Pressure needed for a given density in Li2Te (antifluorite)

Which pressure gives Li2Te (antifluorite) a density of 3.897 g/cm³, within 0.020 g/cm³? Runs with r2SCAN+rVV10 in VASP settle it. Calculations can be done at 0, 1.5, 3 and 4.5 GPa and at no other setting.

The first run, at 0 GPa, gives 3.436 g/cm³. 3 GPa comes next, because pressure raises the density and the value so far is too low. It gives 3.760 g/cm³. The last two results, joined by a straight line, hit the target at about 4.3 GPa. A run at 4.5 GPa, the nearest setting, gives 3.898 g/cm³. That result is close enough to 3.897 g/cm³. The search stops after three runs.